Adjustment of strain along [100] under uniaxial stress to reach the required volume per atom of MnFe3 (C2/m)

For MnFe3 (C2/m), the strain along [100] under uniaxial stress was sought at which the volume per atom equalled 9.83 Å³ to within 0.01 Å³. All runs used LDA in VASP. Runs were possible only at -0.75, 0, +0.75 and +1.5 %.

At -0.75 %, the initial run yielded 9.69 Å³. It was known that stretching a crystal usually gives it more volume. As the current value was too low, the search moved to +0.75 %, which gave 9.78 Å³. A straight line through the last two runs reached the target at about +1.58 %. The nearest available setting was +1.5 %, which gave 9.82 Å³. The result met the target of 9.83 Å³ within the tolerance, so no further runs were made.